TiSe5 (Cmcm): solving for the pressure at a given lattice parameter c

Target: a lattice parameter c of 12.0244 Å for TiSe5 (Cmcm), give or take 0.0070 Å. The setting to find is the pressure. Calculations are done with SCAN+rVV10 in VASP 6.6.1. The available settings are 0, 0.5, 1 and 1.5 GPa. There are no runs at any other setting.

At 0 GPa, the result is 12.1184 Å. We know that pressure usually shortens the lattice parameters. With the current value too high, that points to 0.5 GPa, and the run there gives 12.0707 Å. Draw a straight line through the last two points: it hits the target near 0.99 GPa. We take 1 GPa, the closest setting, and get 12.0290 Å. That is within the tolerance, so the search stops here.